For InAs (zinc blende), the bulk modulus should come to 59.46 GPa, within 0.50 GPa, and the task is to find the share of In replaced by Ga that does this. Calculations are made with PET-OMAD-S in UPET. Runs are possible only at the following settings: 0, 25, 50, 75 and 100 %.

The first run, at 100 %, gives 63.67 GPa. The starting point was the extreme setting, and the value it produced was too high. Because no setting lies further out, the remaining candidates are all on one side. Running 50 % gives 57.64 GPa. The straight line through the two latest points crosses the target at roughly 65 %. At 75 %, the nearest setting, the value is 59.38 GPa. This lies within the tolerance of the target, so the search ends here.